Finding the biaxial strain in the (0001) plane that gives ScAl6InN8 (R-3m) a prescribed band gap

The question to be answered is at which biaxial strain in the (0001) plane the band gap of ScAl6InN8 (R-3m) reaches 1.294 eV, within 0.009 eV. It is answered by calculations with PBE in SIESTA 5.4.2. Calculations can be carried out at the following settings only: -1, 0, +1 and +2 %.

First, the calculation is carried out at +2 %. The result is 1.354 eV. The first run was made at the extreme setting, and the value obtained is too high. Only settings on one side remain, so 0 % is taken next. It gives 1.312 eV. A straight line through the last two runs reaches the target at about -0.9 %. The nearest available setting is -1 %, which gives 1.267 eV. Between -1 % and 0 %, which are neighbours among the available settings, the result passes through 1.294 eV. Neither value is within the tolerance, however. The setting 0 % comes closest, giving 1.312 eV. If a straight line is drawn between the two results, the target is met at about -0.4 %.